Using r2SCAN in VASP 6.6.1, we calculate the maximum gap near the Fermi level of 13 tin-doped crystals that contain nitrogen one at a time until one comes to 0.43 eV, within 0.10 eV.

For reference, the table below lists the change in volume per atom of every candidate, taken from earlier calculations.

| candidate | crystal structure | defect | change in volume (%) |
|---|---|---|---|
| Al6C3N2 | R-3m | Sn-doped, cell of 44 atoms | 1.355 |
| AlGa3In4N8 | P3m1 | Sn-doped, cell of 48 atoms | 0.300 |
| ScAl2InN4 | I-4 | Sn-doped, cell of 32 atoms | 0.742 |
| YScAl2N4 | P2/m | Sn-doped, cell of 32 atoms | 0.083 |
| GaAlN2 | P3m1 | Sn-doped, cell of 36 atoms | 2.721 |
| ScInN2 | P3m1 | Sn-doped, cell of 36 atoms | 1.662 |
| Si3Ge3N8 | P3 | Sn-doped, cell of 28 atoms | 2.518 |
| YSc4N5 | C2/m | Sn-doped, cell of 30 atoms | −0.007 |
| Sc2AlInN4 | Pmm2 | Sn-doped, cell of 32 atoms | 1.999 |
| Al5Ga3N8 | Pm | Sn-doped, cell of 32 atoms | 3.501 |
| YSc4InN6 | Cm | Sn-doped, cell of 24 atoms | 0.412 |
| Al3InN4 | P-43m | Sn-doped, cell of 32 atoms | 0.576 |
| GaBN2 | P3m1 | Sn-doped, cell of 48 atoms | 1.918 |

We choose with a rule drawn from earlier results for tin-doped crystals that contain nitrogen: a larger change in volume per atom mostly means a larger maximum gap near the Fermi level.

The first candidate is Sn-doped GaAlN2, with a maximum gap near the Fermi level of 2.81 eV. That is too high, so next we take a crystal with a smaller change in volume per atom: Sn-doped AlGa3In4N8, whose change in volume per atom is 0.300 %. It gives 0.47 eV. Since the result lies within the tolerance, this is the crystal sought and no further candidates need checking.